The density of CdS (zinc blende) should reach 4.820 g/cm³, within 0.004 g/cm³. The strain along [111] under uniaxial stress needed for this is found by Stillinger-Weber calculations in LAMMPS 22 Jul 2025. Only the settings -1.5, -0.75, 0, +0.75 and +1.5 % are accessible to the calculations.

We start at 0 % and obtain 4.830 g/cm³. The result so far is too high. The search continues on the side indicated by the fact that stretching a crystal usually lowers its density, with +1.5 % giving 4.786 g/cm³. The target lies between the results at 0 % and +1.5 %, so +0.75 % is tried next. It gives 4.808 g/cm³. None of the available settings meets the target. The results for 0 % and +0.75 %, which are neighbours, enclose 4.820 g/cm³ but both lie outside the tolerance. Of the two, 0 % is closer, with 4.830 g/cm³. Linear interpolation gives an estimate of about +0.34 %.

The table lists every run above in the order carried out.

```
strain (%)  density (g/cm³)
0                     4.830
1.5                   4.786
0.75                  4.808
```